In this part we want to find the biaxial strain in the (001) plane at which the strain normal to the plane of Cd6Te3SeS2 (Cm) reaches 1.18 %, within 0.20 %. To answer this we ran calculations with PET-MAD-S 1.6 in UPET. The runs were limited to -2, -1, +1 and +2 %, so no other settings were available to us.

The first run, at +2 %, gives -2.43 %. So far the value is too low. We know that a crystal that is stretched in a plane usually gets thinner across it, so the next step was -1 %, which gave 1.19 %. This meets the target of 1.18 % within the tolerance, which ends the search. If we interpolate between our runs, the value would be exactly 1.18 % at roughly -0.99 %.